## Picking a crystal by its band gap from crystals of three elements

I look among 11 crystals of three elements for one with a band gap of 0.9 eV, within 0.2 eV. Each candidate is calculated separately with HSE06 in PySCF. All calculations start from structures relaxed with another method, PBE. Below is the mean atomic mass of all candidates, known before the search.

| candidate | structure | mean atomic mass (u) |
|---|---|---|
| BaTiO3 | cubic perovskite | 46.6 |
| BaZrO3 | cubic perovskite | 55.3 |
| ZnHgSe2 | P3m1 | 106.0 |
| KClO4 | F-43m | 23.1 |
| HgZnTe2 | P3m1 | 130.3 |
| TaCu3S4 | P-43m | 62.5 |
| ScAlN2 | P4/mmm | 25.0 |
| Pb2TeSe | R-3m | 155.2 |
| Ge2TeS | Cm | 76.2 |
| GaAl3N4 | P-43m | 25.8 |
| LiGaC | P6_3/mmc | 29.6 |

For crystals of three elements, a higher mean atomic mass has mostly gone with a smaller band gap in earlier results, and this guides my choice.

1. For BaZrO3, the first candidate, I get a band gap of 4.5 eV.
2. The result is above the target. I therefore choose Pb2TeSe, with a higher mean atomic mass of 155.2 u, and get 0.8 eV.

That fits 0.9 eV within the tolerance, and the search ends after two runs.